### Selection of a crystal with a target degree of spin polarisation near the Fermi level from crystals that contain oxygen

Which of 11 crystals that contain oxygen has a degree of spin polarisation near the Fermi level of 45.11 %, within 2.00 %? The candidates are calculated one by one with revTPSS in VASP 6.6.1. The crystal structures used here had previously been relaxed with r2SCAN.

The known mean atomic masses of the candidates are listed in the table below.

| candidate | mean atomic mass (u) |
|---|---|
| La2NiO4 (I4/mmm) | 57 |
| BaSrCo2O6 (P-6m2) | 44 |
| LaTiO3 (P3m1) | 47 |
| Sc2FeRuO6 (R3) | 34 |
| ZnCuSn2O6 (R3) | 46 |
| VO2 (I4_1/amd) | 28 |
| MnHO2 (Cmcm) | 22 |
| NbCrO4 (I-4m2) | 35 |
| FeRuSb2O6 (R3) | 50 |
| VO2 (P4_2/mnm) | 28 |
| FeRuBi2O6 (R3) | 67 |

Within crystals that contain oxygen, earlier results show a lower degree of spin polarisation near the Fermi level mostly accompanying a higher mean atomic mass, which guides the selection.

A first calculation for ZnCuSn2O6 yields 99.90 %.

This is too high, so a crystal with a higher mean atomic mass is taken next: FeRuBi2O6, whose mean atomic mass is 67 u. It gives 45.57 %.

FeRuBi2O6 meets the target with 45.57 %, after two runs.